For AuO2F6 (P-1), the question is what pressure gives a lattice parameter b of 5.01 Å, within 0.01 Å. Runs at different settings were calculated in VASP 6.6.1 with rev-vdW-DF2. No settings other than 0, 1.5, 3 and 4.5 GPa can be used in the calculations.

Starting at 3 GPa, the calculated value is 4.83 Å.

The current result is too low. From physics it is known that pressure usually shortens the lattice parameters. Following this, the next run used 1.5 GPa and gave 4.90 Å.

A linear estimate from the last two runs gives about -0.9 GPa. The next run is therefore made at 0 GPa, the nearest available setting, and gives 5.01 Å.

This is within the tolerance of the target, so the search ends here.